The goal is the share of Cd replaced by Mg at which CdTe (wurtzite) has a band gap of 1.0 eV, to within 0.1 eV. Each run uses PBEsol in VASP 6.6.1. The choice of setting is limited to 0, 25, 50, 75 and 100 %.

The first run, at 0 %, gives 0.7 eV.

The value from the first run is too low. That run used an extreme setting, so every remaining setting lies on one side. We try 50 % next and get 1.4 eV.

A straight line through the last two results points to 21 %. The nearest setting we can use is 25 %. It gives 1.0 eV.

Close enough to the target of 1.0 eV. The search ends after three runs.

The table lists all runs in the order they were made.

| share replaced (%) | band gap (eV) |
|---|---|
| 0 | 0.7 |
| 50 | 1.4 |
| 25 | 1.0 |